Calculations with PBE+D3(BJ) in VASP 6.6.1 were used to find the pressure giving AlTlAs2 (P4/mmm) a Fermi velocity of 8.764 ×10⁵ m/s, within 0.050 ×10⁵ m/s. No runs were possible between or beyond the listed settings, which were 0, 1.5, 3 and 4.5 GPa.

The search began at 0 GPa, which gave 8.470 ×10⁵ m/s. After the first run at an extreme setting gave a value that was too low, the search was limited to settings on one side. The result for 3 GPa was 9.106 ×10⁵ m/s. From the last two runs, a linear estimate pointed to about 1.4 GPa. At 1.5 GPa, the nearest setting available, the result was 8.759 ×10⁵ m/s. This was within the tolerance, and the search ended after three runs.